**Selecting a crystal with a target bulk modulus from crystals that contain arsenic**

Which of 12 crystals that contain arsenic reaches a bulk modulus of 72 GPa, within 6 GPa? To answer this, the bulk modulus is calculated with PBE in Quantum ESPRESSO, one candidate after another.

The mean nearest-neighbour distance of each candidate, known from earlier calculations, is listed in the following table.

| candidate | structure | mean nearest-neighbour distance (Å) |
|---|---|---|
| Al3SbAsP | P3m1 | 2.468 |
| ScAs | rock salt | 2.743 |
| AlGaIn2As4 | Pmm2 | 2.544 |
| Al3As2P | Imm2 | 2.419 |
| B6Sb3AsP2 | P31m | 2.064 |
| B6As2PN3 | P31m | 1.722 |
| GaInAs2 | P3m1 | 2.543 |
| Al2AsP | R3m | 2.410 |
| V2MnCoAs2 | R3m | 2.361 |
| Al4Sb3As | P-43m | 2.592 |
| TiCoAs | half-Heusler | 2.430 |
| B2AsN | P-4m2 | 1.789 |

Earlier results for crystals that contain arsenic show that those with a larger mean nearest-neighbour distance mostly have a lower bulk modulus, and this trend guides the choice of candidates.

Starting with B6As2PN3, the calculation gives a bulk modulus of 192 GPa. With the value too high, the next choice is V2MnCoAs2, which has a larger mean nearest-neighbour distance of 2.361 Å and gives 179 GPa. Since this is too high, a crystal with a larger mean nearest-neighbour distance is taken next: Al4Sb3As, with a mean nearest-neighbour distance of 2.592 Å, which gives 53 GPa. Drawing a straight line through the two most recent results places the target near a mean nearest-neighbour distance of 2.557 Å, so AlGaIn2As4, the closest of those left at 2.544 Å, is calculated next and yields 55 GPa. Because the value is below the target, Al3SbAsP is tried next, since its mean nearest-neighbour distance of 2.468 Å is smaller. It returns 63 GPa. A linear estimate from the two latest results gives a mean nearest-neighbour distance of about 2.382 Å for the target, and Al2AsP, which at 2.410 Å comes nearest among the remaining crystals, gives 74 GPa. It follows that this is the crystal being looked for, found after six runs.